Strain along [001] under uniaxial stress and the volume per atom of BeBr2 (Ibam)

This entry tracks a search over strain along [001] under uniaxial stress for BeBr2 (Ibam). The target is a volume per atom of 26.53 Å³ within 0.05 Å³, and each run uses PBE+D3(BJ) in VASP. Only -3, -1.5, 0, +1.5 and +3 % are available as settings for the runs.

Starting point 0 % yields 26.29 Å³. Current result is too low, and stretching a crystal usually gives it more volume. That points to +1.5 %, which comes out at 26.53 Å³. That is within tolerance, so the search stops here.